# Tuning the biaxial strain in the (001) plane to reach a chosen volume per atom in CaTe (rock salt)

Take CaTe (rock salt). We change its biaxial strain in the (001) plane until the volume per atom is 30.7 Å³, within 0.1 Å³. The calculations are PBEsol, done in VASP. There are runs at -1, 0, +1 and +2 %. Those are the only settings we can use.

Start with 0 %. The value comes out at 31.2 Å³. The value came out too high. What we know is that stretching a crystal usually gives it more volume. So −1 % is the sensible next step. It gives 30.7 Å³. This meets the target 30.7 Å³ within the tolerance. No more runs are needed.